We search 8 films that contain selenium for an electron affinity of 4.4 eV. The tolerance is 0.1 eV. Candidates are calculated one after the other with HISS+SOC in the unnamed plane-wave code. The crystal structures were relaxed with HSE06 beforehand.

For each candidate, the band gap is known from earlier calculations. The values are as follows.

| candidate | crystal structure | film | band gap (eV) |
|---|---|---|---|
| Ag2SnSeS2(100) | Cmc2_1 | 12.2 Å | 2.3 |
| Bi2SeO6(110) | Ccce | 5.3 Å | 4.6 |
| Zn4CdTeSe4(11-20) | R3m | 4.1 Å | 3.5 |
| Mg2ZnSe2S(100) | Cmc2_1 | 18.5 Å | 4.0 |
| SrAgBiSe3(010) | P2_1/m | 8.4 Å | 1.8 |
| Ag2SnTe2Se(010) | Cmc2_1 | 20.1 Å | 1.0 |
| ScInSe2(11-20) | R3m | 5.7 Å | 1.8 |
| GaCdSbSe(11-20) | R3m | 10.8 Å | 1.9 |

Earlier results for films that contain selenium show that a larger band gap mostly goes with a smaller electron affinity. This guides the choice.

First, SrAgBiSe3(010): the electron affinity is 4.1 eV. Below the target, the search moves to a smaller band gap and takes Ag2SnTe2Se(010) (1.0 eV). This gives 4.5 eV. This crystal is the one sought, and the search stops.